Calculations with r2SCAN in VASP are used to find the pressure at which the lattice parameter c of HfTiPb2O6 (P4/mmm) equals 7.993 Å to within 0.005 Å. Only the settings 0, 2, 4 and 8 GPa were available for the runs.

At 8 GPa, the first run yields 7.915 Å. It is known that pressure usually shortens the lattice parameters. With the present value too low, the next run therefore uses 2 GPa, which yields 7.990 Å. The tolerance is satisfied at this point, which concludes the search.